We are given 11 crystals of space group P3m1 and need one with an estimated Vickers hardness of 24.13 GPa, to within 0.70 GPa. Candidates are calculated one by one using r2SCAN in the unnamed plane-wave code. For each candidate, the bulk modulus from earlier calculations is listed here.

```
candidate  bulk modulus (GPa)
Al2InAs2P                73.2
Al6SbAs5                 71.3
SiSn7                    45.9
Ga2InAs2N                76.9
GaIn2As2P                63.9
Al2GaAs2P                79.5
GeC                     189.9
SiSnC2                  172.6
AlIn3Sb3N                52.6
AlIn2AsP2                70.3
GaIn5SbP5                63.1
```

For crystals of space group P3m1, a higher bulk modulus mostly goes with a higher estimated Vickers hardness, as earlier results show. We use this to choose.

For Al2GaAs2P, the first candidate, the result is 7.27 GPa. As the value falls short of the target, the next candidate should have a higher bulk modulus. This is GeC, at 189.9 GPa, which gives 24.59 GPa. That result matches the target of 24.13 GPa, and the search stops after two runs.